Screening of crystals of space group R3 for a target minimum optical phonon frequency

From a set of 9 crystals of space group R3, a crystal with a minimum optical phonon frequency of 49.1 cm⁻¹, within 0.8 cm⁻¹, is to be found by successive vdW-DF-cx calculations with SIESTA. Earlier calculations provide the mean nearest-neighbour distance of every candidate, and these values are collected below.

| candidate | mean nearest-neighbour distance (Å) |
|---|---|
| Ag3SI | 2.6238 |
| Sc2GaInS6 | 2.4890 |
| Sc2I3Br3 | 2.7293 |
| Sc2Br3F3 | 2.2710 |
| Ag3SBr | 2.5753 |
| Li2TaSbO6 | 1.9791 |
| Sc2GaInSe6 | 2.6260 |
| Sc2Br3Cl3 | 2.5404 |
| Ag3SCl | 2.5390 |

The choice of candidates is guided by earlier results for crystals of space group R3, in which those with a larger mean nearest-neighbour distance mostly show a lower minimum optical phonon frequency. A value of 62.0 cm⁻¹ is obtained for Sc2Br3F3, the first candidate. As the result is too high, Sc2GaInS6 is calculated next, its mean nearest-neighbour distance of 2.4890 Å being larger. It yields 71.3 cm⁻¹. This result for Sc2GaInS6 runs counter to the rule of thumb, so the mean nearest-neighbour distance cannot be the sole determining factor. The search continues with the remaining candidates. A larger mean nearest-neighbour distance is sought next because the value is too high, and Ag3SI, with a mean nearest-neighbour distance of 2.6238 Å, gives 49.0 cm⁻¹. This result is within the tolerance, so this crystal was identified as the one sought.